**Finding the biaxial strain in the (001) plane that gives Ba2TiSnO6 (Pmm2) a chosen band gap**

We look for the biaxial strain in the (001) plane at which Ba2TiSnO6 (Pmm2) has a band gap of 1.176 eV, within 0.030 eV, using PBE in SIESTA. We can run the calculations at -2, -1, 0, +1 and +2 %, and at no other settings.

At −2 %, the first result is 1.616 eV. An extreme setting was used first, and the result was too high. The remaining candidates all lie on one side of it. Next is 0 %, with a result of 1.358 eV. From the last two runs, a linear estimate places the target at about +1.4 %. At +1 %, the nearest available setting, we obtain 1.228 eV. The step helped but did not go far enough. At +2 %, further along, the result is 1.102 eV. Neither +1 % nor +2 % gives a result within the tolerance, although the target of 1.176 eV lies between them and no setting lies between the two. Of these, +1 % is closest, with 1.228 eV. Drawing a straight line between the two results, the target would be reached at about +1.4 %.